### Exercise: finding a wanted band gap among crystals of space group Cm

We are given 12 crystals of space group Cm. We look for one whose band gap equals 2.5 eV to within 0.2 eV. Each candidate is calculated separately with PBE0@PBE in GPAW. Before these calculations, all structures had been relaxed with PBE.

The following table lists the mean atomic mass of each candidate, which is known beforehand.

```
candidate      mean atomic mass (u)
Ga3SbAsP                       72.8
Al3GaIn2As6                    69.2
Mg3Zn2CdSe3S3                  54.1
BaPb3S2O10                     61.4
ZnCdSn2O6                      51.1
AlGaCd3SnO8                    48.6
NaLiSi2Ge2N6                   26.3
MgBe3O4                        14.4
Al2Cd3SnO8                     45.6
Cs4TeSe5                      105.4
SiGe2PbSe5                     86.2
Al2GaIn2As4P                   68.4
```

Among crystals of space group Cm, a higher mean atomic mass mostly goes with a smaller band gap. This is known from earlier results. It helps us choose the next candidate.

1. The search begins with Al3GaIn2As6, which gives 1.8 eV.
2. We are below the target. We therefore move to a lower mean atomic mass. The candidate BaPb3S2O10 has 61.4 u and gives 5.5 eV.
3. The linear estimate gives a mean atomic mass of 67.7 u. The best match left is Al2GaIn2As4P, at 68.4 u. The calculation gives 1.9 eV.

Consider the range that the search rule and the earlier results allow. The wanted mean atomic mass lies between 61.4 u and 68.4 u. We check the untried candidates against this range. None of them falls inside it. The best result remains 1.9 eV, obtained for Al2GaIn2As4P.